We are looking for a crystal among 12 crystals of space group P4mm whose formation energy is −2.48 eV/atom, to within 0.03 eV/atom. Each candidate is calculated with PBEsol in SIESTA, one after the other. We start from the mean nearest-neighbour distance of each candidate, which earlier calculations provide:

```
candidate      mean nearest-neighbour distance (Å)
LiLaAg4Ge4                                    2.69
LiLaAu4Ge4                                    2.67
InAg                                          2.95
NaTi2PC                                       2.23
Mn2AlInCd2Cu2                                 2.69
MnInCdCu                                      2.75
Rb2Cu2TeSe                                    2.87
TiAlCoNi                                      2.49
Li2Mn2AsP                                     2.45
ScBiO3                                        2.06
LiLaCu4Ge4                                    2.53
Hf2Si2PI                                      2.67
```

For crystals of space group P4mm, previous results suggest that the mean nearest-neighbour distance and the formation energy tend to rise together: a larger mean nearest-neighbour distance mostly means a higher formation energy. The search makes use of this.

1. We started with LiLaCu4Ge4, which gives −0.23 eV/atom.
2. Too high. We therefore moved to a smaller mean nearest-neighbour distance and took ScBiO3, with 2.06 Å. It yields −2.49 eV/atom.

This crystal is the one we were looking for, so the search stops here.